Here I looked for the strain along [001] under uniaxial stress that gives SnPbSeS (Pmm2) a density of 6.96 g/cm³, allowing a deviation of 0.01 g/cm³. All runs used PBEsol in GPAW. Since the calculations can only be done at -4.5, -3, -1.5 and 0 %, the question really comes down to which of these settings gets closest.

At 0 %, the starting point, the result is 6.87 g/cm³. The current result is too low, and stretching a crystal usually lowers its density. Putting those two together, the next setting to try was -1.5 %. It gave 6.91 g/cm³. A straight line through the last two runs reaches the target at about -3.4 %. The nearest setting available is -3 %, which gives 6.96 g/cm³. This result is within the tolerance, which ends the search.

So you can follow the steps, I have put all the runs in a table in the order they were made.

<table>
<tr><th>strain (%)</th><th>density (g/cm³)</th></tr>
<tr><td>0</td><td>6.87</td></tr>
<tr><td>-1.5</td><td>6.91</td></tr>
<tr><td>-3</td><td>6.96</td></tr>
</table>